### Finding a wanted band gap among crystals of three elements

Which of 14 crystals of three elements has a band gap of 4.973 eV, within 0.100 eV? The band gap is calculated one candidate at a time with DD-RSH-CAM in VASP. Relaxation of the structures was done earlier with r2SCAN, not with the method used here.

The mean atomic mass of each candidate is already known. It is listed below.

```
candidate     structure  mean atomic mass (u)
ZrIrSb     half-Heusler                   135
ScVO4            I4_1/a                    27
Sc2C3N6            C2/m                    19
Mg2TeSe            R-3m                    64
LiZnP      half-Heusler                    34
ZnBeS2              R3m                    35
Al4AsP3             R3m                    34
MgAl2O4          spinel                    20
Ba2SeS             R-3m                    96
LaLuSe3            Pnma                   110
MgZnO2              R3m                    30
ZrSnO4             Cmmm                    46
GaAl3N4            R-3m                    26
Al2In3P5          I-4m2                    55
```

Among crystals of three elements, earlier results link a higher mean atomic mass to a smaller band gap in most cases. We use this to choose.

We start with LaLuSe3, which gives 3.057 eV. The result falls short of the target. We move to Ba2SeS, with a lower mean atomic mass of 96 u, and get 3.494 eV. Linear estimate: a mean atomic mass of about 49 u. Nearest candidate left: ZrSnO4, with 46 u. Result: 5.034 eV. This meets the target of 4.973 eV. The search ends here.